### Screening of crystals that contain copper for a chosen density

Which of 12 crystals that contain copper comes to a density of 16.113 g/cm³, within 0.400 g/cm³? Calculations with PBE in the unnamed code, made one candidate at a time, answer this.

For all candidates the mean atomic mass is known beforehand, as shown here.

| candidate | mean atomic mass (u) |
|---|---|
| CuW2 (P6_422) | 143.7 |
| CuF (wurtzite) | 41.3 |
| CuAu (P4/mmm) | 130.3 |
| Al2Cu (I4/mcm) | 39.2 |
| CuMoH6 (P-6m2) | 20.7 |
| Cu2Mo (F-43m) | 74.3 |
| Ni5Cu (P4/mmm) | 59.5 |
| Cu3Sb2 (P6/mmm) | 86.8 |
| Mg3HfCu (P4/mmm) | 63.0 |
| RbCuS2 (P4/mmm) | 53.3 |
| Cu5Mo (F-43m) | 68.9 |
| CuGe (Cmcm) | 68.1 |

Earlier results for crystals that contain copper show that those with a higher mean atomic mass mostly have a higher density, and I used this to guide the choice. A first calculation for Cu3Sb2 gave 6.641 g/cm³. To bring the value up, I chose CuW2, whose mean atomic mass is higher at 143.7 u. Its result was 15.933 g/cm³. With this result inside the tolerance, this crystal is the one sought, found after two runs.